## Choice of the pressure for a given mean nearest-neighbour distance of Hf2Ti3Mo3N8 (Pm)

This section finds the pressure that gives Hf2Ti3Mo3N8 (Pm) a mean nearest-neighbour distance of 2.0962 Å. The tolerance is 0.0020 Å. PBE calculations in VASP 6.6.1 are used. Runs are possible only at 0, 5, 10 and 15 GPa.

First run: 0 GPa, giving 2.1131 Å. So far the value is too high. We know that pressure usually brings the atoms closer together. The search therefore moves to 5 GPa and obtains 2.1022 Å. A linear estimate from the last two runs puts the target near 7.8 GPa. We run at 10 GPa, the closest setting, and get 2.0924 Å. The search ends without a match. The target of 2.0962 Å sits between the results for 5 GPa and 10 GPa. These settings are adjacent, and neither result is close enough. The best is 10 GPa, giving 2.0924 Å. Interpolating linearly gives an estimate of about 8.1 GPa.